## A screen of crystals of space group R-3 by density of states near the Fermi level

The question addressed here is which of 12 crystals of space group R-3 reaches a density of states near the Fermi level of 0.458 states/eV per atom, allowing a deviation of 0.040 states/eV per atom. Candidates were calculated singly with r2SCAN in the unnamed code.

Each candidate is listed below together with its known mean atomic mass.

```
candidate   mean atomic mass (u)
Al6Cu                      32.21
MnFeF6                     28.10
PdSnBr6                    88.07
Pd2Te3                    119.13
VNiO3                      31.53
V6Mo                       57.37
Ba2SrRuS6                  65.57
Ba2SrRuSe6                 93.72
Ba2SrRuO6                  55.93
Al6Ru                      37.57
CoPtH6                     32.51
Ta6Nb                     168.37
```

Within crystals of space group R-3, the mean atomic mass and the density of states near the Fermi level have mostly risen together in earlier results, those with a higher mean atomic mass having a higher density of states near the Fermi level. The next candidate is chosen accordingly.

1. A first calculation on Ba2SrRuSe6 yields 0.693 states/eV per atom.
2. The next candidate is Ba2SrRuS6, selected for its lower mean atomic mass of 65.57 u, since the previous value was too high. Its result is 0.591 states/eV per atom.
3. Linear estimate from the last two points: target at a mean atomic mass of about 28.86 u. Closest remaining candidate: MnFeF6, at 28.10 u. Result: 0.243 states/eV per atom.
4. The last two results define a straight line. It reaches the target at a mean atomic mass of about 51.25 u. Among those left, Ba2SrRuO6 is closest, at 55.93 u, and gives 0.540 states/eV per atom.
5. The value lies above the target. Al6Ru, whose mean atomic mass is lower at 37.57 u, is therefore calculated next and gives 0.251 states/eV per atom.

With five runs completed, the search is closed without a result. The wanted crystal is expected to have a mean atomic mass somewhere between 37.57 u and 55.93 u, according to the results and the rule followed throughout, and no untried candidate meets this condition. The closest value was 0.540 states/eV per atom, found for Ba2SrRuO6.